### Locating a target Young's modulus among crystals of space group Pm-3m that contain oxygen

Which of the 11 crystals of space group Pm-3m that contain oxygen reaches a Young's modulus of 100.28 GPa, within 2.00 GPa? To answer this, PBE calculations in the unnamed plane-wave code are run for one candidate at a time.

Earlier calculations give the mean nearest-neighbour distance of each candidate, as listed below.

| candidate | mean nearest-neighbour distance (Å) |
|---|---|
| Ba3SrO4 | 2.7462 |
| SrEu3O4 | 2.5486 |
| ZnCd3O4 | 2.3412 |
| Zn3CdO4 | 2.2346 |
| Mg3SnO | 2.3778 |
| Ba3EuO4 | 2.7349 |
| SrCd3O4 | 2.4400 |
| BaEu3O4 | 2.6063 |
| Eu3CoO4 | 2.4560 |
| Eu3CdO4 | 2.5199 |
| Ca3SnO | 2.6226 |

Guiding the choice is a trend seen in earlier results for crystals of space group Pm-3m that contain oxygen, where a larger mean nearest-neighbour distance mostly goes with a lower Young's modulus.

The first candidate is SrEu3O4, with a Young's modulus of 151.34 GPa. Too high. Next comes Ba3SrO4, whose mean nearest-neighbour distance is larger, at 2.7462 Å, and its result is 98.29 GPa. That value lies close enough to 100.28 GPa, and this crystal ends the search after two runs.